The aim is to find the strain along [001] under uniaxial stress that brings the volume per atom of Ta3VC4 (Pm-3m) to 10.652 Å³, to within 0.007 Å³. Calculations use r2SCAN in GPAW. We can run at -0.8, 0, +0.8 and +1.6 % only.

First, at 0 %: 10.699 Å³.

The value so far is too high. Since stretching a crystal usually gives it more volume, the next run uses -0.8 %, which gives 10.652 Å³.

This lies within the tolerance of the target, so the search ends after two runs.